We look among 12 crystals of space group I-4 for a maximum zone-centre phonon frequency without LO shift of 182 cm⁻¹ within 30 cm⁻¹, calculating one candidate after another with PET-MAD-S 1.6 in UPET 0.3.1. Earlier calculations give the volume per atom of each candidate:

| candidate | volume per atom (Å³) |
|---|---|
| SrLa4HgSe8 | 27.2 |
| ZnAu2SiS4 | 20.3 |
| LiAl2AgS4 | 20.6 |
| SiSnPb2Sb4 | 28.0 |
| YScAg2H8 | 10.4 |
| MgHfCu2Te4 | 29.8 |
| Cu2HgSiS4 | 19.3 |
| CdAu2SiSe4 | 25.1 |
| Si5PbN8 | 10.7 |
| GeSn5N8 | 14.4 |
| Cu2HgSiTe4 | 28.2 |
| Cu2HgSiSe4 | 22.7 |

In earlier results for crystals of space group I-4, volumes per atom and maximum zone-centre phonon frequencies without LO shift mostly move in opposite directions, a larger volume per atom going with a lower maximum zone-centre phonon frequency without LO shift. This guides the choice.

1. The first candidate is Cu2HgSiSe4, with a maximum zone-centre phonon frequency without LO shift of 364 cm⁻¹.
2. Above the target, so a larger volume per atom is needed: SrLa4HgSe8, at 27.2 Å³, gives 170 cm⁻¹.

This is the crystal sought. The search took two runs.